# Pressure and the lattice parameter c of Sr2ZrPbO6 (P4/mmm)

We seek the pressure at which Sr2ZrPbO6 (P4/mmm) has a lattice parameter c of 8.293 Å, within 0.004 Å. The answer comes from PBEsol calculations in VASP 6.6.1. The calculations can be done at 0, 1.5, 3 and 4.5 GPa only.

The first run, at 0 GPa, gives 8.322 Å. The current result is too high. Because pressure usually shortens the lattice parameters, the search turned to 3 GPa, which gave 8.267 Å. A straight line through the last two runs reaches the target at about 1.6 GPa. The nearest available setting is 1.5 GPa. It gives 8.294 Å. This is close enough to the target of 8.293 Å. The search stops here.